### Finding the biaxial strain in the (001) plane at which Ba2CuHgO4 (P4/mmm) reaches a target strain normal to the plane

The aim of this numerical experiment is to find the biaxial strain in the (001) plane at which the strain normal to the plane of Ba2CuHgO4 (P4/mmm) reaches -2.28 %, within 0.20 %, using LDA calculations in the unnamed code. Within the present set of calculations, the setting can take only the values -3, -1.5, +1.5 and +3 %, and values in between are not accessible.

The search opens with a run at +1.5 %, which gives -1.16 %. As the current result is too high and a crystal that is stretched in a plane usually gets thinner across it, the search continues on the side this indicates, with +3 %. That run gives -2.31 %. The target of -2.28 % is thus met within the tolerance, which concludes the search. If the runs are interpolated, the setting at which the value is exactly -2.28 % comes to about +2.96 %.